Which of 9 crystals of space group P4/mmm that contain oxygen has a density of 6.88 g/cm³, within 0.07 g/cm³? The density is calculated with PBE in VASP 6.6.1, one candidate at a time.

Each candidate's mean atomic mass is already available, as the table shows.

| candidate | mean atomic mass (u) |
|---|---|
| CdSn3O4 | 67 |
| Sr3Fe2CuO6 | 45 |
| LuY2ClO4 | 57 |
| Sr2VPtO6 | 52 |
| Mg2ZrHfO6 | 41 |
| CrPbO2 | 73 |
| LaTi2BiO6 | 54 |
| La3ScAl2O9 | 44 |
| ScNbSn2O6 | 47 |

The choice is guided by earlier results for crystals of space group P4/mmm that contain oxygen, in which a higher mean atomic mass mostly comes with a higher density.

For the first candidate, Mg2ZrHfO6, the calculation gives 5.04 g/cm³. Too low. A higher mean atomic mass should help, so the next candidate is LaTi2BiO6, with a mean atomic mass of 54 u. It gives 7.14 g/cm³. From a straight line through the two latest results, we expect the target near a mean atomic mass of 52 u. The nearest remaining candidate is Sr2VPtO6, with 52 u, which gives 6.89 g/cm³. Sr2VPtO6 meets the target with 6.89 g/cm³, after three runs.